**Adjustment of biaxial strain in the (10-10) plane to set the volume per atom of BaTiSi3O9 (P-6c2)**

For BaTiSi3O9 (P-6c2), the biaxial strain in the (10-10) plane is adjusted until the calculated volume per atom lies within 0.020 Å³ of 13.342 Å³. All runs use PBEsol in GPAW 26.7.0. Only the settings -1, -0.5, 0, +0.5 and +1 % can be computed.

The first run, at 0 %, gives 13.505 Å³.

Present result: too high. Relevant relation: stretching a crystal usually gives it more volume. Next setting: -0.5 %. Result at -0.5 %: 13.434 Å³.

Assuming a straight line through the last two results, the target lies near -1.15 %. The run is made at the closest available setting, -1 %, and gives 13.355 Å³.

The deviation from 13.342 Å³ is within the tolerance. The search is complete after three runs.

The table gives every run in order of execution.

```
strain (%)  volume per atom (Å³)
0                         13.505
-0.5                      13.434
-1                        13.355
```